Which biaxial strain in the (0001) plane gives MoSe2 (P6_3/mmc) the maximum zone-centre phonon frequency without LO shift we want

What biaxial strain in the (0001) plane puts the maximum zone-centre phonon frequency without LO shift of MoSe2 (P6_3/mmc) at 353.95 cm⁻¹? Within 0.40 cm⁻¹ is good enough. We try settings one by one with PBE+D3(BJ) in the unnamed code. Runs are possible at -1.6, -0.8, 0, +0.8 and +1.6 %. That's the full list.

The first run is at -0.8 %, and it gives 352.02 cm⁻¹.

We're below the target. Which way to move? One run can't say. So we try 0 %, and get 350.16 cm⁻¹.

Put a straight line through those two points. The target sits at roughly -1.63 %. We run -1.6 %, the nearest setting, and get 353.76 cm⁻¹.

This one is within the tolerance. So we are finished. It took three runs.